Problem: find the pressure for which the lattice parameter b of HfTa3Si4 (Pmma) equals 7.5291 Å within a tolerance of 0.0030 Å. Calculations use LDA in VASP 6.6.1. Consider only 0, 1.5, 3 and 6 GPa, since runs at any other setting are not possible here.

We begin at 3 GPa and obtain 7.5026 Å. The current result is too low. It is known that pressure usually shortens the lattice parameters. The search therefore moves to 0 GPa, which gives 7.5302 Å. This meets the target of 7.5291 Å within the tolerance. The search ends after two runs. An interpolation between the calculated points places an exact 7.5291 Å at roughly 0.12 GPa.